PBE calculations in VASP are used to find at which biaxial strain in the (001) plane the band gap of LaLuTa2O8 (C2) equals 4.09 eV, within 0.01 eV. Calculations can be carried out only at the following settings: -1, 0, +1 and +2 %.

A first run at 0 % yields 4.00 eV. This is too low, and one run does not show which way to go, so a second run is made at +2 %. It gives 4.09 eV. This meets the target of 4.09 eV within the tolerance, and no further runs are needed after two runs.